Strain along [1-100] under uniaxial stress and the volume per atom of Li3N (P6_3/mmc): locating a target value

Exercise: at which strain along [1-100] under uniaxial stress does the volume per atom of Li3N (P6_3/mmc) reach 8.12 Å³, within 0.02 Å³? We answer this with calculations using PET-MAD-S 1.6+D3(BJ) in UPET 0.3.1. Only the following settings can be computed: -3, -1.5, 0, +1.5 and +3 %.

The first run is at 0 %. It gives 8.05 Å³. The value so far is too low. We know that stretching a crystal usually gives it more volume. So the next setting is +1.5 %, on the side this points to. It gives 8.13 Å³.

This meets the target of 8.12 Å³ within the tolerance. The search took two runs. For exactly 8.12 Å³, interpolation between the runs gives about +1.31 %.